**Determination of the biaxial strain in the (0001) plane at which Zn2SeS (P3m1) attains a given volume per atom**

The question to be answered is at which biaxial strain in the (0001) plane the volume per atom of Zn2SeS (P3m1) reaches 21.62 Å³, within 0.02 Å³. It is answered by calculations with PBE+U in VASP. Calculations can be carried out at the following settings only: -0.5, 0, +0.5 and +1 %.

The first run, at +1 %, gives 21.77 Å³. It is known that stretching a crystal usually gives it more volume. With the current value too high, the setting is therefore moved to 0 %, and 21.46 Å³ is obtained. The linear estimate from the last two runs is about +0.52 %. Since +0.5 % is the nearest available setting, it is chosen, and it gives 21.61 Å³. The required value, 21.62 Å³, is reproduced within the tolerance, and the search is concluded.